### GaIn3TeSe3 (P3m1): finding the right biaxial strain in the (0001) plane for a target volume per atom

So for GaIn3TeSe3 (P3m1), we're looking for the biaxial strain in the (0001) plane where the volume per atom comes out at 28.60 Å³, within 0.09 Å³. The runs are PBE+D3(BJ), done in VASP 6.6.1. We can't pick any setting we like. We can run at -2.4, -1.2, 0, +1.2 and +2.4 %, and only there.

Start with +1.2 %. It comes out at 30.06 Å³. The last value was too high. We know stretching a crystal usually gives it more volume. That tells us the side to search. 0 % is next, and it gives 29.62 Å³. Put a straight line through those two points. The target sits at roughly -2.8 %. We run -2.4 %, the nearest setting, and get 28.62 Å³. That is inside the tolerance. We end the search after three runs.